**A target Debye temperature among crystals of space group Fmm2**

Which of 10 crystals of space group Fmm2 has a Debye temperature of 357 K, within 10 K? We calculate the Debye temperature candidate by candidate with PET-MAD-S 1.6 in UPET.

Before the search starts, we list the volume per atom of each candidate from earlier calculations.

```
candidate     volume per atom (Å³)
Ta2W2CN3                      10.6
Ga2In2Sb3P                    29.4
Si9GeSn2                      23.8
Ta2W2C3N                      10.8
TaWMoSi6                      13.6
NbWMoSi6                      13.7
Al3InSb2P2                    25.9
Ag2HgSnTe2S2                  29.1
Si9Ge2Sn                      22.8
W2MoSi5Ge                     13.6
```

Among crystals of space group Fmm2, a larger volume per atom has mostly gone together with a lower Debye temperature in earlier results, and the search makes use of this.

The search opens with Si9Ge2Sn. Its Debye temperature is 414 K. The result lies above the target. We move to a larger volume per atom and choose Al3InSb2P2 (25.9 Å³), which yields 314 K. A linear estimate from the last two results places the target near a volume per atom of 24.6 Å³. We take Si9GeSn2, the closest remaining candidate at 23.8 Å³, and obtain 382 K. We end the search after three runs with no crystal found. Applied to the values obtained, the rule that guides the search requires a volume per atom between 23.8 Å³ and 25.9 Å³. All untried candidates lie outside this window. The closest value is Si9GeSn2's, 382 K.